The question here is which of 11 crystals that contain manganese has a Fermi velocity of 5.23 ×10⁵ m/s, within 0.10 ×10⁵ m/s. The Fermi velocity is calculated one candidate at a time with PBE in CP2K. For the relaxation of the crystal structures, PBEsol was used, a different method from the one behind these values. Each candidate's mean atomic mass is known in advance and appears in the table below.

<table>
<tr><th>candidate</th><th>structure</th><th>mean atomic mass (u)</th></tr>
<tr><td>MnInNiAu</td><td>F-43m</td><td>106.4</td></tr>
<tr><td>MnAgO2</td><td>R-3m</td><td>48.7</td></tr>
<tr><td>MnFeAgGe</td><td>F-43m</td><td>72.8</td></tr>
<tr><td>Mn2CoAu</td><td>P4/mmm</td><td>91.4</td></tr>
<tr><td>MnN</td><td>wurtzite</td><td>34.5</td></tr>
<tr><td>MnFe3</td><td>P-6m2</td><td>55.6</td></tr>
<tr><td>MnW</td><td>Cmmm</td><td>119.4</td></tr>
<tr><td>MnNiAgGe</td><td>F-43m</td><td>73.5</td></tr>
<tr><td>MnPtSn</td><td>half-Heusler</td><td>122.9</td></tr>
<tr><td>MnPd</td><td>P4/mmm</td><td>80.7</td></tr>
<tr><td>MnGa2Cu</td><td>P4/mmm</td><td>64.5</td></tr>
</table>

Previous results for crystals that contain manganese indicate that the Fermi velocity is mostly higher where the mean atomic mass is higher. This relation guided the search.

The first calculation is for MnPd and gives 6.30 ×10⁵ m/s. Since the result is above the target, a crystal with a lower mean atomic mass is chosen next. This is MnFe3, whose mean atomic mass is 55.6 u, and it gives 3.24 ×10⁵ m/s. A linear estimate points to a mean atomic mass of about 71.9 u. Among the remaining crystals, MnFeAgGe is closest (72.8 u). For it, 5.19 ×10⁵ m/s is found. This is within the tolerance of the target, so this crystal is the one that was looked for.